This study identifies, by calculation, the pressure required for the lattice parameter c of SrCaSi (Pnma) to equal 8.59 Å within 0.02 Å. All runs use PET-OMAD-S as implemented in UPET 0.3.1. No settings other than 0, 2, 4 and 8 GPa were included in the calculations.

An initial run at 0 GPa yields 9.04 Å. The present value is too high. Because pressure usually shortens the lattice parameters, the appropriate next setting is 2 GPa, and this yields 8.89 Å. The direction of the last step was correct but its size too small. Continuing to 4 GPa gives 8.78 Å. From a linear estimate through the last two points, the target should lie at roughly 7.5 GPa. At 8 GPa, the closest available setting, we obtain 8.60 Å. The result agrees with 8.59 Å to within the tolerance, so the search ends here, after four runs in total.